### Search over biaxial strain in the (0001) plane for a target band gap of GaAlN2 (P3m1)

This search looks for the biaxial strain in the (0001) plane at which GaAlN2 (P3m1) reaches a band gap of 2.80 eV, within 0.02 eV. I ran the calculations with LDA in PySCF. The geometries come from a prior relaxation with PBEsol. My runs are restricted to a fixed set of settings, namely 0, +1, +2 and +3 %.

I started at 0 % and obtained 2.89 eV. Because the first result was too high at the extreme setting, only one side of the range is left to search. I took +1 % next and obtained 2.81 eV. The result lies within the tolerance of the target, so no further runs are needed.